Out of 12 sheets that contain tungsten, we look for one with an electron affinity of 5.135 eV, within 0.020 eV, and compute the electron affinity one candidate at a time with LDA in GPAW.

From earlier calculations we already have the mean nearest-neighbour distance of each candidate, and we put them in a table.

| candidate | form | mean nearest-neighbour distance (Å) |
|---|---|---|
| NbReW2S8 | single layer | 2.38 |
| WTe2 | single layer | 2.69 |
| W3MoTe8 | single layer | 2.68 |
| WSe2 | turned 180°, Se over W | 2.51 |
| WMoSe3S | single layer | 2.44 |
| WSeS | 4 layers | 2.43 |
| W2SeS3 | single layer | 2.40 |
| Cu2WS4 | single layer | 2.23 |
| WMo3Se2S6 | single layer | 2.39 |
| WTeSe | 4 layers | 2.57 |
| WO2 | single layer | 2.01 |
| WMoSeS3 | single layer | 2.40 |

If we look at earlier results for sheets that contain tungsten, a larger mean nearest-neighbour distance mostly comes with a smaller electron affinity. We choose the next candidate with that in mind.

Our first calculation, for WMoSeS3, gives an electron affinity of 4.100 eV. That is too low, so we pick a crystal with a smaller mean nearest-neighbour distance: WO2, at 2.01 Å, which gives 5.123 eV. That is the one we want, so we stop the search after two runs.